PET-MAD-S 1.6+D3(BJ) calculations in UPET 0.3.1 locate the share of Te replaced by Se that gives AlAgTe2 (I-42d) a density of 5.377 g/cm³, within 0.020 g/cm³. The setup permits calculations at 0, 50, 75 and 100 % and at no other settings.

The search begins at 100 %, which gives 5.034 g/cm³.

The first run takes the outermost setting and undershoots the target. With settings available on one side only, 50 % comes next and produces 5.242 g/cm³.

A linear estimate from the last two results points to roughly 18 %, so the next run goes to 0 %, the closest available setting, and returns 5.376 g/cm³.

The result lies within the tolerance, which ends the search after three runs.

The runs described above appear below in chronological order.

```
share replaced (%)  density (g/cm³)
100                           5.034
50                            5.242
0                             5.376
```